Share of Si replaced by Ge as a handle on the lattice parameter c of HfCo2Si2 (I4/mmm)

For HfCo2Si2 (I4/mmm), we want the share of Si replaced by Ge that gives a lattice parameter c of 9.8953 Å within 0.0200 Å. Calculations with N12 in VASP settle this. The set of possible settings is limited to 0, 25, 50, 75 and 100 %.

Our first run is at 50 %. It yields 9.6881 Å. The value is below the target. Since one run gives no direction, we try 25 % next, which gives 9.6034 Å. The result moved further from the target. Going the other way, to 100 %, gives 9.8906 Å. The result lies within the tolerance, and the search is done after three runs.